This search concerns Zn4SiGe3N8 (P1): which strain along [010] under uniaxial stress brings its band gap to 2.45 eV, within 0.01 eV? Each run is a calculation with r2SCAN in VASP. Runs can be carried out at the following settings only: -2.4, -1.2, 0, +1.2 and +2.4 %.

A first run is made at +1.2 %. It gives 2.40 eV.

As the value is below the target and one run cannot show the direction, the next run is at −1.2 %. The result is 2.45 eV. This value meets the tolerance, and no further runs are needed.